Finding the pressure that gives Ni2PtSi3Ge3 (Amm2) a target mean nearest-neighbour distance

The question is at which pressure the mean nearest-neighbour distance of Ni2PtSi3Ge3 (Amm2) reaches 2.424 Å, within 0.002 Å. I answered it with PBEsol calculations in VASP. My runs are limited to 0, 4, 8, 12 and 16 GPa, with nothing in between.

First I tried 4 GPa. That gives 2.435 Å. The result so far is too high, and pressure usually brings the atoms closer together. That points to 8 GPa, and the run there gave 2.423 Å. This is close enough to 2.424 Å, so no further runs were needed.